Among 11 crystals of space group I-42d, one with a band gap within 0.20 eV of 3.80 eV is sought. Calculations with GLLB-SC in GPAW 26.7.0 are run for one candidate at a time. For the crystal structures, a prior relaxation with PBE was used. Already available for all candidates is the mean atomic mass, given in this table.

```
candidate	mean atomic mass (u)
SnSe2	92.2
MgGeP2	39.7
MgSiP2	28.6
ZnGeP2	50.0
Zn2SiO4	31.8
MgSnP2	51.2
LiCuH2	18.1
InAlN2	42.5
SiS2	30.7
MgSnAs2	73.2
GaInN2	53.1
```

For crystals of space group I-42d, earlier results suggest that the band gap is mostly smaller where the mean atomic mass is higher. Candidates are chosen with this in mind. For MgSnP2, the first candidate, the result is 2.41 eV. With the result too low, SiS2 follows, having a lower mean atomic mass of 30.7 u. It gives 5.51 eV. A straight line through the last two results puts the target at a mean atomic mass of about 42.0 u. Of the remaining candidates, InAlN2 comes nearest (42.5 u), and it gives 2.47 eV. Drawing a straight line through the last two points, the target lies near a mean atomic mass of 37.3 u. The closest candidate left is MgGeP2, at 39.7 u, with a result of 2.51 eV. That is too low, so a crystal with a lower mean atomic mass comes next: Zn2SiO4, with 31.8 u. It gives 5.03 eV. The search closes here with no crystal found, after five runs. Expected range for mean atomic mass, from the results and the search rule: 31.8 u to 39.7 u. No candidate that is still untried lies within it. Closest result: 5.03 eV, for Zn2SiO4.